Target: a minimum direct gap of 1.708 eV, within 0.100 eV, for one of 10 crystals that contain gallium. Calculations are done one at a time with revPBE in GPAW.

Known mean nearest-neighbour distance values for the candidates, from earlier calculations:

```
candidate          mean nearest-neighbour distance (Å)
GaInN2 (R-3m)                                   2.2272
Al2GaAsP2 (Imm2)                                2.4172
GaAlP2 (P-4m2)                                  2.4011
LuAl2GaO6 (R3)                                  1.9557
AlGa3Sb2P2 (Amm2)                               2.5146
GaP (wurtzite)                                  2.4121
Rb2KGaF6 (Fm-3m)                                2.2815
GaAlN2 (P-4m2)                                  1.9413
Ga3AlN4 (P3m1)                                  1.9654
AlGa2InO6 (R3)                                  1.9747
```

Choice of candidate uses a trend from earlier results: among crystals that contain gallium, those with a larger mean nearest-neighbour distance mostly have a smaller minimum direct gap. Starting with GaP, the minimum direct gap comes out at 1.287 eV. The result is below target. Next comes GaAlP2, whose mean nearest-neighbour distance is smaller at 2.4011 Å, and it gives 1.801 eV. This crystal fits the target, and the search ends after two runs.